Adjustment of biaxial strain in the (111) plane to obtain a prescribed band gap for CdF2 (fluorite)

The biaxial strain in the (111) plane at which the band gap of CdF2 (fluorite) equals 5.698 eV within 0.004 eV is sought. Calculations are carried out with PBE0@PBE in GPAW 26.7.0. The crystal structures used here had been relaxed beforehand with PBE. Runs are possible at the following settings only: -2, -1, 0, +1 and +2 %.

Starting at 0 %, the first result is 5.719 eV. This value is above the target. Since the direction of the required change cannot be inferred from a single run, a second run is made at −2 %, which gives 5.764 eV. The last two runs are joined by a straight line, which meets the target at roughly +0.9 %. A run at +1 %, the nearest available setting, yields 5.697 eV. This result is accepted as within the tolerance, and the search is concluded.